## Searching crystals of space group P3m1 for a given minimum direct gap

The task is to find a crystal with a minimum direct gap of 1.121 eV, within 0.100 eV, among 13 crystals of space group P3m1. Each candidate is calculated separately with HSE06@PBE in GPAW 26.7.0. A separate relaxation with PBEsol supplied the crystal structures.

The candidates and their known mean atomic masses appear in the table.

| candidate | mean atomic mass (u) |
|---|---|
| Zn2CdSe3 | 80.01 |
| MgZn3S4 | 43.59 |
| SiGeSn4O8 | 50.25 |
| Al7BN8 | 19.48 |
| MgCdHgS3 | 72.25 |
| Zn6TeSeS4 | 60.59 |
| BaGaSiH | 59.04 |
| AlGaIn4N6 | 53.34 |
| MgCd2O3 | 49.52 |
| Y4AlInN6 | 48.46 |
| Zn8TeS7 | 54.69 |
| Si2SnCO8 | 26.24 |
| Mg5HgS6 | 42.87 |

Among crystals of space group P3m1, a higher mean atomic mass has in earlier results mostly gone together with a smaller minimum direct gap. The search draws on this tendency. We begin with MgCd2O3, which gives 1.579 eV. This is too high, so a crystal with a higher mean atomic mass comes next. It is Zn8TeS7, with a mean atomic mass of 54.69 u, and it gives 0.994 eV. Through the two latest results we draw a straight line, which meets the target near a mean atomic mass of 53.57 u. We take AlGaIn4N6, with 53.34 u, and obtain 1.165 eV. This value is close enough to the target of 1.121 eV. The search among the crystals ends here.